Calculations with SevenNet-l3i5+D3(BJ) in SevenNet seek the biaxial strain in the (0001) plane at which the density of MgI2 (R-3m) equals 4.71 g/cm³, within 0.01 g/cm³. Runs can be made at -2.4, -1.6, -0.8 and 0 % only.

At 0 %, the first result is 4.55 g/cm³. The result so far was too low. Since stretching a crystal usually lowers its density, the next run used -1.6 %. It gave 4.65 g/cm³. A linear estimate from the last two runs puts the target near -2.56 %. The closest setting is -2.4 %, which gives 4.71 g/cm³. The target is reached at -2.4 %, with 4.71 g/cm³.